At which strain along [110] under uniaxial stress does the mean nearest-neighbour distance of In3CuAs2Se2 (P-4m2) reach 2.5620 Å, within 0.0006 Å? Calculations with PBEsol in SIESTA 5.4.2 answer this. The available settings are limited to -3, -1.5, 0, +1.5 and +3 %.

The search begins at +1.5 %, which gives 2.5652 Å.

So far the value is too high. It is known that stretching a crystal usually moves its atoms apart. This points to 0 % as the next setting. The result is 2.5620 Å.

This is within the tolerance of the target. The search ends with two runs in total.